Using GPAW 26.7.0 with PBE, we look for the pressure at which the mean nearest-neighbour distance of FeNi (P4/mmm) comes to 2.4918 Å, to within 0.0010 Å. Runs are possible only at 0, 1.5, 3 and 6 GPa.

A first calculation at 3 GPa returns 2.5052 Å.

Next is 6 GPa, chosen because pressure usually brings the atoms closer together and the value so far is too high. It gives 2.4920 Å. The target of 2.4918 Å is met within the tolerance, and the search is complete after two runs.